Here I determine the biaxial strain in the (11-20) plane at which MgPbSeS (R3m) reaches a mean nearest-neighbour distance of 2.74 Å, within 0.01 Å, by calculation with PET-OMAD-S in UPET 0.3.1. Runs are only possible at -2.4, -1.6, -0.8 and 0 %.

A first run at 0 % yields 2.76 Å. With the value too high, I use the fact that stretching a crystal usually moves its atoms apart and pick -0.8 % next. This gives 2.73 Å. The result lies within the tolerance, and I end the search.